At which biaxial strain in the (001) plane does the in-plane stress of Si3Ge2Sn (Imm2) reach 1.840 GPa, within 0.300 GPa? Calculations with r2SCAN in VASP 6.6.1 are used to find it. Calculations are limited to -2.4, -1.2, +1.2 and +2.4 %.

The search begins at +2.4 %, which gives 3.151 GPa. The search moves to -1.2 %, because the value is too high and more stretching needs more tensile stress. At -1.2 % the result is -1.798 GPa.

A linear estimate from the last two runs puts the target near +1.4 %. The next run is at +1.2 %, the closest setting available, and gives 1.650 GPa. This matches the target within tolerance. Three runs in total.

The following table gives all runs in the order in which they were carried out.

| strain (%) | in-plane stress (GPa) |
|---|---|
| 2.4 | 3.151 |
| -1.2 | -1.798 |
| 1.2 | 1.650 |